Among 12 crystals of space group Immm, we look for a formation energy of -2.092 eV/atom, within 0.100 eV/atom. Calculations with PBEsol in VASP handle one candidate at a time. The mean nearest-neighbour distance of every candidate is known from previous calculations. Here they are.

\begin{tabular}{lr}
\hline
candidate & mean nearest-neighbour distance (Å) \\
\hline
NbMo3 & 2.72 \\
InSb & 3.01 \\
TaNbV2S8 & 2.33 \\
Cr2MoB12 & 1.82 \\
Hf3GeO8 & 1.97 \\
Y2Ga3N5 & 2.17 \\
Ge5Se4S & 2.74 \\
Mg3Cd2O5 & 2.14 \\
NiCu2Ru2 & 2.47 \\
ZrHf2SnO8 & 2.07 \\
Pd2Mo & 2.71 \\
NiRu2Si6 & 2.33 \\
\hline
\end{tabular}

For crystals of space group Immm, the mean nearest-neighbour distance and the formation energy tend to rise together. Earlier results show that a larger mean nearest-neighbour distance mostly means a higher formation energy. The search follows that hint.

First up is Hf3GeO8, with a result of -3.120 eV/atom.

This is below the target. A candidate with a larger mean nearest-neighbour distance should help, and TaNbV2S8 has one, at 2.33 Å. Its result is -0.886 eV/atom.

The last two results define a straight line. It reaches the target at a mean nearest-neighbour distance of roughly 2.14 Å. Mg3Cd2O5, at 2.14 Å, is the nearest candidate left, and it gives -2.066 eV/atom.

That result is close enough to the target of -2.092 eV/atom. The search ends with this crystal.